The aim is to find the pressure at which HfTiPb2O6 (I4mm) has a lattice parameter a of 5.651 Å to within 0.003 Å, using rev-vdW-DF2 in CP2K 2026.2. The settings open to us are limited to 0, 2.5, 5 and 7.5 GPa.

We started at 0 GPa, which gives 5.718 Å.

Because pressure usually shortens the lattice parameters, a result that is too high calls for a move towards 2.5 GPa. That run gives 5.696 Å.

A straight line through the last two runs reaches the target at about 7.6 GPa. The nearest available setting is 7.5 GPa, which gives 5.651 Å.

That is within the tolerance of the target, so the search stops here.